Using HSE06 in VASP 6.6.1, we went through 14 films that contain antimony one candidate at a time, looking for one with an ionisation energy of 4.992 eV, within 0.040 eV. All structures were taken from an earlier relaxation with r2SCAN. The following table collects the band gap for each candidate, as obtained in earlier calculations.

| candidate | crystal structure | film | band gap (eV) |
|---|---|---|---|
| YPtSb(110) | half-Heusler | 9.2 Å | 0.22 |
| GaIn3Sb2As2(010) | Cm | 8.8 Å | 1.38 |
| Al4GaSb5(100) | Imm2 | 8.7 Å | 1.36 |
| In3SbAs2(100) | I-4m2 | 8.8 Å | 1.26 |
| BeSnSb2(110) | I-42d | 10.7 Å | 0.45 |
| B5Sb2AsP2(11-20) | R3m | 3.4 Å | 2.02 |
| CdSiSbN(11-20) | P3m1 | 5.9 Å | 1.48 |
| GaHgSbTe(11-20) | R3m | 8.9 Å | 1.38 |
| Al2GaInSb4(010) | Cm | 6.6 Å | 0.64 |
| CaSb2O6(11-20) | P-31m | 5.3 Å | 3.97 |
| Al3BiSbAs(11-20) | P3m1 | 6.4 Å | 0.64 |
| Al3Sb2As(010) | Imm2 | 6.4 Å | 0.82 |
| GeSnSb2Te5(010) | Cm | 12.4 Å | 0.88 |
| Ge2Sb2Te5(010) | Cm | 6.0 Å | 1.04 |

In earlier results for films that contain antimony, candidates with a larger band gap mostly also had a higher ionisation energy, so we let the band gap steer the search.

1. We begin with B5Sb2AsP2(11-20), whose ionisation energy comes out at 5.884 eV.
2. The result exceeds the target, which points to a smaller band gap. We therefore take Ge2Sb2Te5(010) (1.04 eV) and obtain 4.773 eV.
3. The last two results, joined by a straight line, suggest a band gap of about 1.23 eV. Among the remaining crystals, In3SbAs2(100) with 1.26 eV is closest. Its result is 5.056 eV.

At this point the search ends without a match. Going by the results so far and the rule that guided the search, the crystal we are looking for should have a band gap between 1.04 eV and 1.26 eV, yet none of the untried candidates falls in that range. The closest we came was In3SbAs2(100), with 5.056 eV.